Search over pressure for a target lattice parameter c in Li2SiPb (P6_3/mmc)

At what pressure does the lattice parameter c of Li2SiPb (P6_3/mmc) come to 8.41 Å, within 0.01 Å? To answer this, we ran calculations with PBE in GPAW at a sequence of settings. The set of settings we were able to run comprises 0, 0.5, 1 and 2 GPa and nothing else.

A first run at 0 GPa yielded 8.68 Å. Since pressure usually shortens the lattice parameters, and the value found so far was too high, the search shifted to 0.5 GPa, where the result was 8.60 Å. A straight line through the last two runs reaches the target at about 1.69 GPa. The nearest available setting is 2 GPa, and the run there gave 8.40 Å. Since this is within the tolerance, the search was complete.